Our question concerns Ga2Ge2Te5 (P-3m1): which biaxial strain in the (0001) plane yields a volume per atom of 26.78 Å³ within 0.04 Å³? We proceed by running rev-vdW-DF2 calculations in VASP. Calculations are available only at -1.5, 0, +1.5 and +3 %, so the answer has to be one of these settings.

The search opens with a run at 0 %, which gives 27.16 Å³.

-1.5 % is the next choice: the value is too high, and stretching a crystal usually gives it more volume. It yields 26.76 Å³. Since this is within the tolerance of the target value, the search is complete after two runs.